Setting the minimum direct gap of BaTiO3 (cubic perovskite) by way of the biaxial strain in the (110) plane

We look for the biaxial strain in the (110) plane that brings the minimum direct gap of BaTiO3 (cubic perovskite) to 1.79 eV (tolerance 0.01 eV), calculating with PBE in Quantum ESPRESSO. Only a fixed set of settings can be run here: 0, +0.8, +1.6 and +2.4 %.

The search begins at +2.4 %, with a result of 1.71 eV.

We started at the end of the range, and the result came out too low. That leaves settings on one side only. Next is +1.6 %, which gives 1.79 eV.

That is within the tolerance, so the search stops here.